Which of the crystals of space group Amm2 has the wanted maximum zone-centre phonon frequency without LO shift

16 crystals of space group Amm2. Looking for a maximum zone-centre phonon frequency without LO shift of 689 cm⁻¹ (within 20 cm⁻¹). One calculation per candidate, PET-OMat-S in UPET.

Known from earlier runs: the mean nearest-neighbour distance of each candidate. See the table.

```
candidate   mean nearest-neighbour distance (Å)
HfTi3Si8                                 2.5140
Ni2CuSn                                  2.5695
Ti3Mn3InP                                2.5173
GeSnO3                                   1.9855
CuRuBC                                   1.8854
CoPd3Ge2                                 2.5218
ZrSiGe2                                  2.5326
TiTaNb2Rh4                               2.6723
YbScSb4                                  3.1165
Ta2WMoC4                                 2.2039
TiW2CN2                                  2.1690
Ru3CN2                                   1.9652
TaNbMoP3                                 2.5102
Al3NiCuRu                                2.5362
AlIn3BiAs3                               2.6611
Ga4SbAsP2                                2.4501
```

For crystals of space group Amm2, a larger mean nearest-neighbour distance mostly goes with a lower maximum zone-centre phonon frequency without LO shift. That is from earlier results. We use it to pick the next candidate.

First calculation, TiTaNb2Rh4: 249 cm⁻¹. Under target, so smaller mean nearest-neighbour distance next. Candidate GeSnO3, mean nearest-neighbour distance 1.9855 Å. Result: 662 cm⁻¹. Linear estimate for mean nearest-neighbour distance: 1.9406 Å. Ru3CN2 is closest among those left, with 1.9652 Å. Value 691 cm⁻¹. This is the crystal we were looking for. The search ends.